The pressure is to be found at which Ni2SbAs (P-6m2) has a maximum zone-centre phonon frequency without LO shift of 287.1 cm⁻¹, within 2.0 cm⁻¹. Calculations are done with PBE in SIESTA 5.4.2. Runs are restricted to the settings 0, 2, 4 and 8 GPa.

The first run is made at 0 GPa. Result: 267.9 cm⁻¹.
An extreme setting was used first and produced a result below the target. Only one side of the range is left to search. 2 GPa gave 281.2 cm⁻¹.
The last step went the right way, but not far enough. Further on, 8 GPa gives 308.9 cm⁻¹.
A linear estimate from the last two runs puts the target near 3.3 GPa. The closest setting available is 4 GPa, which gives 288.5 cm⁻¹.
With this, the target of 287.1 cm⁻¹ is matched within the tolerance. The search ends here.